This search looks for the biaxial strain in the (010) plane that gives Zn4TeSe2S (Pm) a volume per atom of 23.61 Å³, within 0.04 Å³. All runs use Stillinger-Weber in LAMMPS. The available settings are -1.5, -0.75, 0, +0.75 and +1.5 %. No others can be run.

First setting +1.5 %. The value comes out as 24.03 Å³. The result is too high. From physics, stretching a crystal usually gives it more volume. That points to +0.75 % as the next setting. +0.75 % gives 23.82 Å³. The last two points on a straight line give about 0.00 % for the target. The run goes to 0 %, the nearest option, and gives 23.59 Å³. The target was 23.61 Å³. This result is within the tolerance. No further runs are needed.